We screened 8 crystals of two elements for a band gap of 7.2 eV, within 0.2 eV, by calculating one candidate at a time with r2SCAN+D3(BJ) in the unnamed plane-wave code.

Values of the mean nearest-neighbour distance from earlier calculations were available for all candidates and are given below.

| candidate | mean nearest-neighbour distance (Å) |
|---|---|
| CS2 (Pnma) | 1.552 |
| BeI2 (Ibam) | 2.419 |
| RuS2 (Pa-3) | 2.235 |
| PS2 (C2/m) | 2.091 |
| InP (wurtzite) | 2.544 |
| CO2 (P6_222) | 1.383 |
| PtSe2 (CdI2 type) | 2.513 |
| TeSe (P2) | 2.542 |

Earlier results for crystals of two elements showed that those with a larger mean nearest-neighbour distance mostly had a smaller band gap. This trend guided the choice of candidates. We began with RuS2, which gave 0.9 eV. The value lay below the target, and the search moved to a smaller mean nearest-neighbour distance. The candidate CO2, with a mean nearest-neighbour distance of 1.383 Å, gave 7.1 eV. This crystal was therefore identified as the one sought, and the search ended after two runs.